# ScAlN2 (P4/mmm): finding the biaxial strain in the (100) plane that gives the wanted volume per atom

This report tracks a search: we vary the biaxial strain in the (100) plane for ScAlN2 (P4/mmm) until its volume per atom reaches 9.966 Å³ within 0.040 Å³, calculating with PBEsol in ABINIT 10.8.3. At present the workflow accepts just the settings -2.4, -1.2, 0, +1.2 and +2.4 %.

We begin with a run at +1.2 %, which gives 10.146 Å³.

The result so far is too high. Since stretching a crystal usually gives it more volume, the search moves to −1.2 %, which gives 9.765 Å³.

By a linear estimate, the target lies at about +0.1 %. The run at 0 %, the nearest available setting, gives 9.953 Å³.

We meet the target of 9.966 Å³ at 0 %, with 9.953 Å³. This takes three runs altogether.